The lattice parameter b of GaAlP2 (Pm) is calculated at several values of share of Al replaced by In with PBEsol in VASP, until it reaches 3.855 Å to within 0.007 Å. Results can only be obtained for 0, 25, 50, 75 and 100 %.

The first run, at 100 %, gives 3.993 Å. A value above the target from the first run, taken at an end of the range, leaves only one direction open. Next in that direction is 50 %, with a result of 3.927 Å. The change was in the right direction but insufficient. At 25 %, further along, the result is 3.892 Å. The last step went the right way but not far enough, so the next run is at 0 %. It gives 3.860 Å. The result is within the tolerance, and no further runs are needed.